### Selecting from films with (010) faces by ionisation energy

The task is to find which of 9 films with (010) faces has an ionisation energy of 6.313 eV, within 0.070 eV. The ionisation energy is calculated for one candidate at a time, with PBEsol+D3 in SIESTA 5.4.2. Atomic positions and cells were relaxed beforehand with PBEsol. Earlier calculations give the band gap for every candidate. They are listed below.

```
candidate        crystal structure    film  band gap (eV)
CaPbF4(010)                 P2_1/m   7.5 Å           4.69
MgZnCd2S4(010)                  Cm   8.0 Å           2.54
Na2ZnSnO4(010)                C2/m   6.3 Å           1.32
LiC(010)                      Immm  12.1 Å           2.66
Si2GeN4(010)                P2_1/m   4.4 Å           0.66
MgCd3S4(010)                P2_1/m   3.8 Å           1.36
NaLiAl2Se4(010)             C222_1   9.6 Å           1.14
LiInF4(010)                   Pbcn  17.6 Å           3.04
Al5As4P(010)                    Cm   8.0 Å           1.10
```

For films with (010) faces, earlier results link band gap and ionisation energy. A higher value of one mostly comes with a higher value of the other. The choice of candidates follows this.

Candidate 1 is LiInF4(010), with an ionisation energy of 9.258 eV. The result is too high. So the search turns to a smaller band gap. The choice is Si2GeN4(010), at 0.66 eV. Its result is 5.881 eV. The straight line through the last two results points to a band gap of about 0.96 eV. The next candidate is Al5As4P(010), at 1.10 eV. Its value is 5.341 eV. Contrary to the rule of thumb, Al5As4P(010) moved the result away from the target. Other factors besides the band gap play a part. The search goes on from here. We are below the target, so we go to MgZnCd2S4(010), whose band gap is larger at 2.54 eV. This gives 6.323 eV. This is within the tolerance. This crystal is the one sought.